Screening crystals that contain zinc for a specified Debye temperature

It was to be found which of 13 crystals that contain zinc reaches a Debye temperature of 159 K, within 7 K. For this, the candidates were calculated one at a time with Stillinger-Weber, using LAMMPS. Earlier calculations have already provided the volume per atom of every candidate. These values are listed here:

```
candidate    structure  volume per atom (Å³)
Zn2CdS3          I-4m2                  21.3
Zn2Cd3Te5          R3m                  31.6
Zn4CdTe4Se        Imm2                  28.2
Zn4CdSeS4           Cm                  21.5
Zn5Te4Se           I-4                  27.2
ZnCdHg4Te6          Cm                  32.8
Zn3CdHg4Te8         Cm                  31.6
ZnCd6S7             Cm                  24.1
Zn5Te4Se            Cm                  27.2
Zn4HgTe5           I-4                  29.4
Zn3Hg5Se4S4         Cm                  24.5
ZnHg4Te4Se         I-4                  31.4
Zn3CdSeS3           Pm                  21.9
```

For crystals that contain zinc, a larger volume per atom has been found in earlier results to go mostly with a lower Debye temperature. The choice was guided by this. The search was started with Zn4HgTe5, which gave 189 K. The result exceeded the target, and ZnHg4Te4Se, whose volume per atom was 31.4 Å³, was chosen for its larger volume per atom. It gave 153 K. This crystal is therefore the one that was looked for, and the search was ended there.